This entry seeks the strain along [11-20] under uniaxial stress at which Sb8Te9 (R-3m) has a transverse strain of 0.66 %. A deviation of 0.07 % is accepted. The runs use revPBE+D3(BJ) in CP2K. Runs are available only at the following settings: -2, -1, +1 and +2 %.

The search starts at +1 %. The value there is −0.38 %.

The value so far is too low. It is known that a crystal that is stretched in one direction usually shrinks across it. The next setting is chosen on the side this points to. That setting is −2 %. It gives 0.65 %.

This is close enough to the target. No further runs are needed.